The aim is a density of states near the Fermi level of 0.232 states/eV per atom (within 0.020 states/eV per atom) among 9 crystals that contain cobalt. PBEsol calculations in Quantum ESPRESSO 7.5 treat one candidate at a time. Prior to these calculations, the geometries were relaxed using PBE.

For every candidate, mean atomic mass is known in advance:

<table>
<tr><th>candidate</th><th>structure</th><th>mean atomic mass (u)</th></tr>
<tr><td>Co2NiIr</td><td>Pmm2</td><td>92.19</td></tr>
<tr><td>FeCoPt2</td><td>Cmmm</td><td>126.23</td></tr>
<tr><td>Co2NiSi6</td><td>P-3m1</td><td>38.34</td></tr>
<tr><td>TiTaCo2</td><td>P4/mmm</td><td>86.67</td></tr>
<tr><td>FeCoNi</td><td>P2/m</td><td>57.82</td></tr>
<tr><td>Ti2CoCu3W2</td><td>I4mm</td><td>89.12</td></tr>
<tr><td>CoCu2SiS4</td><td>I-42m</td><td>42.79</td></tr>
<tr><td>NbAlCo2</td><td>P4/mmm</td><td>59.44</td></tr>
<tr><td>LaCoO3</td><td>cubic perovskite</td><td>49.17</td></tr>
</table>

For crystals that contain cobalt, earlier results show that a higher mean atomic mass mostly goes with a higher density of states near the Fermi level. This trend guides the choice of the next candidate.

The calculation for Ti2CoCu3W2 comes first and returns 0.836 states/eV per atom. Next is Co2NiSi6, whose mean atomic mass of 38.34 u is lower. Its result is 0.229 states/eV per atom. Since this agrees with the target of 0.232 states/eV per atom, the search ends with this crystal.